Goal: find the biaxial strain in the (001) plane that brings the mean nearest-neighbour distance of Na12CuAgAu2O8 (Amm2) to 2.112 Å within 0.002 Å, using PBE calculations in the unnamed code. My runs are limited to -3, -2, -1 and 0 %.

A first calculation at 0 % yields 2.145 Å. It is known that stretching a crystal usually moves its atoms apart. The value I have is too high, so I stepped to -1 % on the appropriate side and obtained 2.135 Å. From the last two runs, a linear estimate points to about -3.3 %, so I chose -3 % as the nearest available setting. It gives 2.113 Å. That meets the target within tolerance. I ended the search after three runs.